### Finding a crystal with a chosen effective hole mass among crystals of space group P2

For a set of 9 crystals of space group P2, the task is to find one with an effective hole mass of 1.11 mₑ, within 0.02 mₑ. Candidates are calculated one by one with PBE in VASP 6.6.1. Before these calculations, the structures were relaxed with a different method, PBEsol. For each candidate, the band gap was already available from earlier calculations:

| candidate | band gap (eV) |
|---|---|
| MgTa2SiO8 | 3.4 |
| YScTaNbO8 | 3.7 |
| MgZrTa2O8 | 3.9 |
| CdHgW2O8 | 2.3 |
| SiCO4 | 6.5 |
| MgTiTa2O8 | 2.8 |
| YScNb2O8 | 3.3 |
| HfSiO4 | 4.7 |
| MgHfTa2O8 | 4.0 |

Earlier results for crystals of space group P2 show that those with a larger band gap mostly have a larger effective hole mass. This was used to guide the choice of the next candidate. Starting with MgTa2SiO8, the calculated effective hole mass is 1.87 mₑ. The value lies above the target. The next candidate, CdHgW2O8, has a smaller band gap of 2.3 eV and gives 1.11 mₑ. This crystal meets the target within the tolerance, which ended the search after two runs.